The task here is to find the biaxial strain in the (001) plane that brings the mean nearest-neighbour distance of Ta2AsP (Imm2) to 2.5229 Å, with a tolerance of 0.0020 Å. The answer comes from calculations with vdW-DF-C09 using SIESTA. Calculations are available only at the following settings: -3, -2, -1 and 0 %.

At 0 %, the first calculation gives 2.5448 Å. The value so far is too high. Since stretching a crystal usually moves its atoms apart, the next setting should lie on the side this indicates, so we try -1 %. It gives 2.5352 Å. If we draw a straight line through the last two results, it meets the target near -2.3 %. We run at -2 %, the closest setting available, and obtain 2.5262 Å. Since the last step helped but did not go far enough, the next run is at -3 %. It gives 2.5178 Å. Since -3 % and -2 % are adjacent settings and their results bracket 2.5229 Å without either being close enough, no setting satisfies the target. The best we can do is -2 %, which gives 2.5262 Å. A straight line through the two results crosses the target near -2.4 %.